# Pressure required for a chosen density in SnO2 (rutile)

Using SIESTA 5.4.2 at the vdW-DF-cx level, we searched for the pressure giving SnO2 (rutile) a density of 6.57 g/cm³, within 0.01 g/cm³. The settings open to us are limited to 0, 1.5, 3 and 6 GPa.

A first calculation at 1.5 GPa yields 6.62 g/cm³.

The current value is too high. As pressure raises the density, 0 GPa is the sensible next step, and it gives 6.57 g/cm³.

Close enough to 6.57 g/cm³, so the search is complete.